The aim is to find, among 11 films that contain arsenic, one whose electron affinity comes to 3.806 eV, within 0.020 eV. I ran PBE in Quantum ESPRESSO for one candidate at a time. Before these calculations, the crystal structures were relaxed with PBEsol.

From earlier calculations I already have the band gap of every candidate. They are listed here:

```
candidate          crystal structure                     film  band gap (eV)
In5As2P3(100)                  I-4m2                    8.4 Å          1.074
Al2SbAs(11-20)                   R3m                   10.5 Å          0.478
AlGaInAs3(100)                  Imm2                    8.2 Å          0.955
Al3Ga2AsP4(010)                   Cm                    7.8 Å          1.248
Al3BiAs2(100)                  I-4m2                    8.3 Å          0.398
AlInAsP(11-20)                   R3m                    8.1 Å          1.300
Al5Sb3As2(100)                 I-4m2                    8.5 Å          0.700
ZnSnAs2(110)                   I-42d                    4.1 Å          0.891
Si2Ge2AsN3O2(100)                  –  10 Å, As at the surface          1.461
GaAs(110)                zinc blende                    8.0 Å          0.991
BAs(110)                           –  14 Å, As at the surface          0.317
```

For films that contain arsenic, the earlier data suggest a pattern: the band gap and the electron affinity mostly move in opposite directions. So when I needed a smaller electron affinity, I looked at candidates with a larger band gap.

For the first candidate, Al5Sb3As2(100), I obtained 4.176 eV. The value lies above the target, so I went on to AlInAsP(11-20), whose band gap is larger (1.300 eV). It gave 4.001 eV. Too high. I picked Si2Ge2AsN3O2(100) next, with a larger band gap of 1.461 eV, and obtained 3.814 eV. The value is close enough to 3.806 eV, so this crystal is the one I wanted, found after three runs.